We have 9 crystals that contain boron and want one whose Grüneisen parameter is 1.25, give or take 0.03. We calculate the Grüneisen parameter for one candidate after another with PET-OMAD-S in UPET.

From earlier calculations we already have the bulk modulus of each candidate, and we put them in a table.

\begin{tabular}{lr}
\hline
candidate & bulk modulus (GPa) \\
\hline
VB2 (P6/mmm) & 282.83 \\
TiB (rock salt) & 169.45 \\
YHf2B6 (R-3m) & 208.10 \\
GaBPN (P3m1) & 159.74 \\
AlB2P3 (Imm2) & 127.52 \\
In3BAs4 (P-43m) & 66.79 \\
Zr2HfB6 (R-3m) & 226.65 \\
BaB6 (Pm-3m) & 147.61 \\
B2SbP (P-4m2) & 130.39 \\
\hline
\end{tabular}

Here the bulk modulus helps us. For crystals that contain boron, earlier results show that a higher bulk modulus mostly means a larger Grüneisen parameter, so we pick candidates accordingly.

We start with B2SbP, and its Grüneisen parameter comes out at 0.85.

That lands too low. We choose YHf2B6, which has a higher bulk modulus of 208.10 GPa, and get 1.41.

If we draw a straight line through the last two points, the target sits near a bulk modulus of 185.90 GPa. The closest remaining candidate is TiB, at 169.45 GPa, and it gives 1.24.

That is the one we want, so we stop the search after three runs.